We sought the biaxial strain in the plane normal to [001] at which the shortest interatomic distance of MoP (P-6m2) reaches 2.429 Å, within 0.001 Å, using PBEsol calculations in the unnamed code. Within this study, runs can be made at -1.35, -0.61, 0, +0.29, +2.05 and +2.13 % and at no other setting.

At 0 %, the initial calculation yields 2.438 Å.

At this stage the result was too high. It is known that stretching a crystal usually moves its atoms apart, so -0.61 % was chosen next, giving 2.434 Å.

At -1.35 %, the setting closest to the linear estimate of -1.373 %, the result is 2.429 Å.

The result agrees with the target of 2.429 Å within the tolerance, so the search stopped here.